# Crystals that contain tantalum: screening by longitudinal speed of sound

Among 11 crystals that contain tantalum, the one with a longitudinal speed of sound of 6.134 km/s, within 0.100 km/s, is sought. Candidates are calculated one after another with MACE-MPA-0, using MACE.

The volume per atom of each candidate, known from earlier calculations, is listed in the following table.

| candidate | volume per atom (Å³) |
|---|---|
| Li16TaNbP8O (R3) | 15.972 |
| Ta3NbAl4O16 (Immm) | 10.639 |
| TaZn2SbAs4 (Pmm2) | 25.546 |
| Ba2TaGaO6 (Fm-3m) | 13.562 |
| Zr2Ta3NbN3 (Cm) | 14.347 |
| Ta4NbMo (C2/m) | 17.704 |
| Li2TaNbS6 (R3) | 19.639 |
| TaCuO3 (R-3c) | 11.382 |
| Ta2NbRuO8 (Cmmm) | 11.828 |
| TaGaO4 (Pmc2_1) | 12.641 |
| TaAlO4 (I4_1/amd) | 10.964 |

Earlier results for crystals that contain tantalum show that a larger volume per atom mostly goes with a lower longitudinal speed of sound. This tendency guided the choice of candidates.

The first calculation, for Ba2TaGaO6, yields a longitudinal speed of sound of 5.734 km/s. The value falls short of the target. The next candidate therefore has a smaller volume per atom: Ta2NbRuO8, at 11.828 Å³, which gives 6.093 km/s. This crystal is therefore the one sought.